I sought the share of Cl replaced by H at which the maximum zone-centre vibration frequency of NaCl (rock salt) comes to 816.65 cm⁻¹ with a tolerance of 30.00 cm⁻¹, running PET-OMAD-S calculations in UPET 0.3.1 at several settings. The available data are limited to the settings 0, 25, 75 and 100 %.

At 0 %, the starting point, the result is 181.06 cm⁻¹.

I began at one end of the range of settings, and the result there was too low. All remaining candidates lie on the opposite side, so the second run uses 25 %. It gives 412.63 cm⁻¹.

A straight line through the last two runs reaches the target at about 69 %. The nearest available setting is 75 %, and there I obtain 648.33 cm⁻¹.

Since the last change brought the value closer but not close enough, I went further, to 100 %, where the result is 833.87 cm⁻¹.

This meets the target of 816.65 cm⁻¹ within the tolerance, which concludes the search.

If I interpolate between the runs, the value 816.65 cm⁻¹ itself corresponds to about 97.7 %.

The table below lists all the runs described above, in the order in which I made them.

```
share replaced (%)	max. vibration at Γ (cm⁻¹)
0	181.06
25	412.63
75	648.33
100	833.87
```